To find the biaxial strain in its plane that gives WMoS4 (single layer) a band gap of 1.62 eV (within 0.01 eV), I ran a series of PBEsol calculations in ABINIT. All structures used here come from an earlier relaxation with PBE. Only the following settings can be run: -1, -0.5, 0, +0.5 and +1 %.

The first run, at 0 %, gives 1.71 eV. This is too high. One run does not show which direction to move in, so the second run is at +1 %, giving 1.51 eV.

The linear estimate from the last two runs is about +0.45 %. The nearest setting I can use is +0.5 %, and it gives 1.62 eV. This is within tolerance. The answer is +0.5 %, with 1.62 eV against the target of 1.62 eV, found in three runs.